The biaxial strain in the (001) plane that gives NiPd2PtSi4 (Pm) a chosen in-plane stress

The question here is at which biaxial strain in the (001) plane the in-plane stress of NiPd2PtSi4 (Pm) reaches -2.291 GPa, within 0.400 GPa. It is answered with MACE-MPA-0 calculations in MACE 0.3.16. For this question the available runs cover -2, -1, +1 and +2 % only.

The first run, at +2 %, gives 3.836 GPa.

The value so far is too high, and since more stretching needs more tensile stress, the next setting to try is -1 %, which gives -2.218 GPa. This meets the target: at -1 % the value is -2.218 GPa, found after two runs.